Here we look for a crystal with an effective hole mass of 2.30 mₑ, within 0.07 mₑ, among 9 crystals that contain copper. One candidate at a time is calculated with GFN1-xTB using tblite.

Earlier calculations give the minimum direct gap of each candidate, listed in the table below.

\begin{tabular}{lrr}
\hline
candidate & structure & minimum direct gap (eV) \\
\hline
Cu3AgBr4 & P-43m & 2.099 \\
Cu5AgI6 & Pm & 2.626 \\
Cu2IBr & Pmc2\_1 & 2.411 \\
Cu5AuCl6 & R3 & 0.978 \\
Cu2BrCl & P3m1 & 1.825 \\
CuAg3I4 & P-43m & 2.650 \\
CuCl & wurtzite & 1.786 \\
CuCl & zinc blende & 1.755 \\
CuAgHgI4 & P222 & 2.944 \\
\hline
\end{tabular}

Among crystals that contain copper, those with a larger minimum direct gap have mostly shown a smaller effective hole mass in earlier results. That rule guides the choice here.

The first candidate is CuAgHgI4, and its effective hole mass comes out as 1.57 mₑ. That falls short, so the next candidate is Cu2IBr, with a smaller minimum direct gap of 2.411 eV. Its result is 1.51 mₑ. This time the rule of thumb did not hold: Cu2IBr took us further from the target. Clearly the minimum direct gap is not the only factor, so we go on. Because the result is too low, we choose CuCl (wurtzite), whose minimum direct gap of 1.786 eV is smaller. Its result is 2.66 mₑ. A straight line through the last two results puts the target at a minimum direct gap of about 1.982 eV. Among the crystals left, Cu3AgBr4 comes nearest (2.099 eV), and it gives 2.31 mₑ. This crystal matches the target, which ends the search after four runs.